# Picking out one of the crystals of space group C2/m with a given minimum direct gap

The task is to find, among 11 crystals of space group C2/m, a crystal with a minimum direct gap of 7.438 eV, to within 0.200 eV, calculating one candidate at a time with G0W0@PBEsol in VASP. Before any of this, the structures had been relaxed with a different method, PBE. Each candidate's mean atomic mass is already available, as listed here:

| candidate | mean atomic mass (u) |
|---|---|
| ScAlN2 | 24.99 |
| Al2O3 | 20.39 |
| SiGe2 | 57.78 |
| HfTi3O8 | 37.51 |
| AlGaCu2O4 | 35.97 |
| Y2Si2O7 | 31.45 |
| Ba2LaNbO6 | 60.25 |
| LaNbPb2O6 | 74.22 |
| Si3SnO8 | 27.58 |
| Y2Sc3AlN6 | 35.31 |
| Y2Sc3InN6 | 42.63 |

Earlier results for crystals of space group C2/m show that a higher mean atomic mass mostly goes with a smaller minimum direct gap, and we use that to pick the next candidate. The first calculation is for Y2Sc3InN6, and the result is 2.236 eV. Since that is too low, Al2O3, with a lower mean atomic mass of 20.39 u, is next. Result: 7.342 eV. This is the one we wanted, and the search ends after two runs.